We searched 11 crystals that contain lutetium for one with a degree of spin polarisation near the Fermi level of 31.80 %, within 2.00 %, calculating the degree of spin polarisation near the Fermi level of each candidate in turn with PBE in GPAW 26.7.0.

The following table lists the mean atomic mass, already known for each candidate.

| candidate | structure | mean atomic mass (u) |
|---|---|---|
| CsLuMn2O6 | P-6m2 | 51.38 |
| LuMnIn2Ni4 | R-3m | 86.79 |
| CeLuSn6 | P4/mmm | 128.42 |
| LuCo2 | cubic Laves | 97.61 |
| LuCo4Ni | P-6m2 | 78.23 |
| LuYCo4 | F-43m | 83.27 |
| LuFeTe3 | cubic perovskite | 122.72 |
| LuFe2B2 | I4/mmm | 61.66 |
| LuFeC2 | Amm2 | 63.71 |
| LuNi5 | P6/mmm | 78.07 |
| Lu2Al3Fe | R-3m | 81.12 |

Previous results for crystals that contain lutetium pointed to a higher degree of spin polarisation near the Fermi level in those with a higher mean atomic mass, and this served as the guide for the search.

The first candidate was LuFeTe3, whose degree of spin polarisation near the Fermi level came out at 47.82 %.

With the result too high, we chose LuCo2, whose mean atomic mass of 97.61 u was lower. Its calculation gave 62.51 %.

Against expectation from the rule of thumb, the value for LuCo2 moved away from the target, so other factors besides mean atomic mass played a part. The search was continued. With the result too high, we chose LuFeC2, whose mean atomic mass of 63.71 u was lower. Its calculation gave 30.88 %.

This was the crystal in question, found after three runs.